The question here is at which strain along [001] under uniaxial stress the density of W3MoTe4Se4 (Pmm2) reaches 9.34 g/cm³, within 0.01 g/cm³. We answer it with PBE+D3(BJ) calculations in GPAW. The available settings are -3, -2, -1 and 0 %, and no others can be run.

Starting at 0 %, we get 9.23 g/cm³. So far the result is too low. The physics helps here: stretching a crystal usually lowers its density. Following that, we go to -2 %, which gives 9.34 g/cm³. That lands within the tolerance, so we are done after two runs.